The task is to find the pressure at which the volume per atom of Mg3Zn2O5 (I4/mmm) reaches 9.46 Å³, within 0.05 Å³. This is answered by calculations with PBE in VASP. The settings for which runs can be made are limited to 0, 5, 10 and 20 GPa. Values between or beyond these cannot be calculated.

A first run is made at 0 GPa. It gives 9.84 Å³.

With the value too high, the choice of the next setting follows from physics: pressure lowers the volume per atom. The run at 10 GPa gives 9.31 Å³.

A linear estimate from the last two results places the target at about 7.2 GPa. The closest setting available, 5 GPa, gives 9.56 Å³.

The target of 9.46 Å³ lies between the results for 5 GPa and 10 GPa, which are neighbouring settings, but neither result is within the tolerance. The closer of the two is 5 GPa, with 9.56 Å³. A straight line between the two results reaches the target at about 7.0 GPa.

All of the runs discussed above appear in the following table, in chronological order.

```
pressure (GPa)  volume per atom (Å³)
0                               9.84
10                              9.31
5                               9.56
```